A maximum zone-centre phonon frequency without LO shift of 146.46 cm⁻¹, within 20.00 cm⁻¹, is sought among 12 crystals of space group Amm2. For this purpose, the candidates are calculated individually with UPET 0.3.1 at the PET-OMat-S level. The following table lists the bulk modulus of the candidates as determined in earlier calculations.

```
candidate    bulk modulus (GPa)
Co5AuSn2                    139
SrTiZnNi2                    52
AlB3Sb4                      74
In2NiCu2Ag3                  97
TiW2CN2                     319
Co2Pt4Ge3                   177
Ca2GeSn                      40
Ca2CuGe                      41
CuAuPd4Sn2                  133
Hf3Ti2NbN6                  258
TaWSi3Ge                    184
CuAg3Au2Sn2                  83
```

In earlier results for crystals of space group Amm2, the bulk modulus and the maximum zone-centre phonon frequency without LO shift mostly increase together. This relation, limited to crystals of space group Amm2, served as a guide in the search. For CuAuPd4Sn2, the first candidate, the maximum zone-centre phonon frequency without LO shift is calculated to be 179.35 cm⁻¹. A crystal with a lower bulk modulus is required because the result lies above the target. In2NiCu2Ag3, with a bulk modulus of 97 GPa, is calculated next and gives 188.56 cm⁻¹. Contrary to the expected trend, the value for In2NiCu2Ag3 lies further from the target. This shows that the bulk modulus is not the only relevant factor, and further candidates are calculated. As the value exceeds the target, a candidate with a lower bulk modulus is chosen, namely CuAg3Au2Sn2 (83 GPa), which yields 151.37 cm⁻¹. This crystal is thus the one sought, and no further candidates were calculated. In total, three runs were made.